Adjusting the strain along [0001] under uniaxial stress to reach a target density in Al2GaInO6 (R3)

We look for the strain along [0001] under uniaxial stress at which Al2GaInO6 (R3) has a density of 5.760 g/cm³. A result within 0.007 g/cm³ of this counts as a match. All runs use r2SCAN in the unnamed plane-wave code. We cannot choose any setting we like here. The only ones we can run are -2, -1, 0, +1 and +2 %.

To start, we run the calculation at 0 %. It gives 5.692 g/cm³. Let us use what we know from physics. The current value is too low, and stretching a crystal usually lowers its density. That points us toward -2 %, and the calculation gives 5.759 g/cm³. We have reached 5.760 g/cm³ within the tolerance, and the search ends here.